The task is to find which of 15 crystals that contain copper has a maximum zone-centre phonon frequency without LO shift of 541 cm⁻¹, within 10 cm⁻¹. The maximum zone-centre phonon frequency without LO shift is calculated for one candidate at a time with PBEsol in the unnamed plane-wave code.

The candidates and their mean nearest-neighbour distance, known from earlier calculations, are as follows.

```
candidate      structure  mean nearest-neighbour distance (Å)
Ti2Al2Cu2PdPt      P-4m2                               2.6287
Ga2CoCu          Heusler                               2.5109
Al3CoNiCu           Cmcm                               2.4303
GaCuS2             I-42d                               2.2739
Li4CuF5           I4/mmm                               1.9846
GaCu7              Fm-3m                               2.5462
Cu3AuSn4           P-3m1                               2.6029
InCuAu2             P3m1                               2.7111
TaCu3Se4           P-43m                               2.4307
GaCuO2            Pna2_1                               1.8774
NbAlCoCu            P4mm                               2.4986
BeCu3Te4           P-43m                               2.4402
CuAgSn               R3m                               2.6648
TiCu                P3m1                               2.5984
Al3NiCuRh           Amm2                               2.4457
```

Within crystals that contain copper, earlier results associate a larger mean nearest-neighbour distance mostly with a lower maximum zone-centre phonon frequency without LO shift, which guides the choice. The search begins with TaCu3Se4, which gives 279 cm⁻¹. This is below the target, so a crystal with a smaller mean nearest-neighbour distance is taken next: Li4CuF5, with a mean nearest-neighbour distance of 1.9846 Å. It gives 566 cm⁻¹. With the value too high, the next choice is GaCuS2, whose mean nearest-neighbour distance of 2.2739 Å is larger. The calculation gives 356 cm⁻¹. The search ends without a match. Given the results so far and the rule that guided the search, the wanted crystal should have a mean nearest-neighbour distance between 1.9846 Å and 2.2739 Å, yet none of the untried candidates falls in that interval. The closest result was that of Li4CuF5, at 566 cm⁻¹.